**Finding a chosen formation energy among crystals of four elements**

Using the unnamed code with PBE, candidates among 8 crystals of four elements are calculated one by one until one has a formation energy of -2.617 eV/atom, within 0.100 eV/atom.

Each candidate already has a calculated volume per atom. These are:

| candidate | structure | volume per atom (Å³) |
|---|---|---|
| Al2Ga6PN7 | Cm | 12.45 |
| NiSnBi2O6 | Cm | 14.29 |
| VFe5Ge2Sn2 | Cm | 15.11 |
| HfV2WO8 | P2 | 12.53 |
| LuYTi2O6 | P4/mmm | 11.65 |
| ZrTi2Pb3O9 | P-3m1 | 13.35 |
| AgAuPdSn | R-3m | 18.43 |
| La2AlRuO6 | I4/m | 11.87 |

Choice of candidate uses a trend from earlier results: among crystals of four elements, those with a larger volume per atom mostly have a higher formation energy.

For NiSnBi2O6, taken first, the formation energy is -1.120 eV/atom.

Since the value is too high, a crystal with a smaller volume per atom is chosen next. This is LuYTi2O6, with 11.65 Å³, and it gives -2.868 eV/atom.

Drawing a straight line through the two latest points gives a volume per atom of roughly 12.03 Å³. La2AlRuO6, with 11.87 Å³, is nearest and yields -2.648 eV/atom.

That matches. Search done after three runs.